The task was to find the strain along [100] under uniaxial stress that brought the minimum direct gap of Mg3Te2Se (Imm2) to 2.19 eV, within 0.01 eV. Calculations were done with PBEsol in Quantum ESPRESSO. Runs were possible only at -1.5, 0, +1.5 and +3 %.

The search began at 0 %, with a result of 2.11 eV. As the value was too low and the direction unclear, we made a second run at +1.5 %. The result was 2.16 eV. A straight line through the last two runs reached the target at about +2.4 %. The nearest available setting was +3 %, which gave 2.19 eV. The value was within the tolerance, which ended the search.